How the strain along [010] under uniaxial stress was adjusted to set the mean nearest-neighbour distance of CsB2C6 (Amm2)

Our goal was a mean nearest-neighbour distance of 1.6566 Å, within 0.0005 Å, for CsB2C6 (Amm2). The question was which strain along [010] under uniaxial stress gave this, and we found out by calculation with PBE in GPAW. We restricted ourselves to -1.6, -0.8, 0, +0.8 and +1.6 %, because no calculations could be carried out at any other setting.

At 0 %, the first calculation gave 1.6607 Å. At this point the value was too high. We knew that stretching a crystal usually moves its atoms apart, so we chose -1.6 % as the next setting, on the side that this pointed to. It gave 1.6563 Å. That result fell within the tolerance of the target, and we ended the search after two runs.